At which biaxial strain in the (100) plane does the volume per atom of Ta2NbWMo2 (Cmm2) come to 17.02 Å³, within 0.01 Å³? This is answered with calculations in SevenNet, using SevenNet-l3i5. The only settings that can be computed are -1, -0.5, 0, +0.5 and +1 %.

A first calculation at −0.5 % yields 16.97 Å³. The current value is too low. From physics, stretching a crystal usually gives it more volume. The search therefore moves to +0.5 %. This run gives 17.08 Å³. A straight line through the two latest runs suggests about −0.05 %. The run is made at 0 %, the closest available setting. It gives 17.02 Å³. This is within the tolerance of the target. The search stops here.